Choosing the biaxial strain in the (0001) plane to tune the volume per atom of InCuO2 (P6_3/mmc)

At which biaxial strain in the (0001) plane does the volume per atom of InCuO2 (P6_3/mmc) reach 13.22 Å³, within 0.03 Å³? Calculations with PBEsol in VASP 6.6.1 answer this. The calculations are limited to -3.6, -2.4, -1.2 and 0 %.

First result: 13.69 Å³, at 0 %. The current value is too high. Stretching a crystal usually gives it more volume, so -2.4 % is the next choice, and it gives 13.24 Å³. That is within tolerance, so no further run is needed. The search took two runs.